Calculations with Stillinger-Weber in LAMMPS 22 Jul 2025 were run to find the share of Se replaced by Te that brought the mean nearest-neighbour distance of ZnHgSe2 (P3m1) to 2.509 Å within 0.004 Å. The calculations could be set up at 0, 16.7, 66.7, 83.3 and 100 % and at no other settings.

The first run, at 83.3 %, gave 2.625 Å. This was too high. With only one run, the direction was not yet known, so a second run was made at 100 %. It gave 2.678 Å. By linear estimate from the two latest runs, the target lay near 47 %. The next run used 66.7 % and gave 2.575 Å. The result moved toward the target without reaching it. The search continued to 0 %, which gave 2.497 Å. The last two runs, joined by a straight line, indicated about 10 %. At 16.7 %, the closest available, the result was 2.519 Å. Although 2.509 Å fell between the results for 0 % and 16.7 %, neither was within the tolerance, and these two settings were adjacent. The closest run was 16.7 %, which gave 2.519 Å. By linear interpolation, the target corresponded to about 9 %.